Here is a search problem. For InAgAu2Sn (P3m1), at which pressure does the volume per atom come to 22.80 Å³ within 0.09 Å³? The runs use revPBE in SIESTA. For this exercise, a calculation can be done at 0, 2, 4 and 6 GPa, but not in between or beyond these values.

As a starting point we take 6 GPa, which gives 21.71 Å³. The value so far is too low. Since pressure lowers the volume per atom, the next setting should be 2 GPa. It gives 22.77 Å³. This is within the tolerance, so the search ends here.